We searched 12 crystals of space group Imm2 for a crystal whose formation energy equals -0.275 eV/atom to within 0.050 eV/atom, calculating one candidate at a time with PBEsol in the unnamed code.

The table below gives the volume per atom for each candidate, as obtained in previous calculations.

| candidate | volume per atom (Å³) |
|---|---|
| Ga2InSb3 | 30.5 |
| Be4PbSe4S | 19.4 |
| Ta2CN | 10.9 |
| TbYAl8 | 18.5 |
| Al2In3As5 | 25.8 |
| LuYIn2O6 | 13.2 |
| HfNb3N4 | 10.9 |
| TiTaVC3 | 9.9 |
| YHfCo11 | 12.2 |
| HfMoAs2 | 17.3 |
| GaIn2Sb3 | 32.5 |
| Na5LiC6 | 16.6 |

Earlier results for crystals of space group Imm2 showed that those with a larger volume per atom mostly had a higher formation energy. This guided the choice of candidates.

For HfMoAs2, the first crystal calculated, the result was -0.667 eV/atom.

The value was below the target. A crystal with a larger volume per atom, Be4PbSe4S at 19.4 Å³, was calculated next and yielded -0.646 eV/atom.

The result was too low, so a crystal with a larger volume per atom was chosen next: Ga2InSb3, with a volume per atom of 30.5 Å³. It gave -0.097 eV/atom.

A straight line through the last two results placed the target at a volume per atom of about 26.9 Å³. Of the remaining candidates, Al2In3As5 came closest (25.8 Å³) and gave -0.285 eV/atom.

This crystal was therefore the one sought, and the search ended.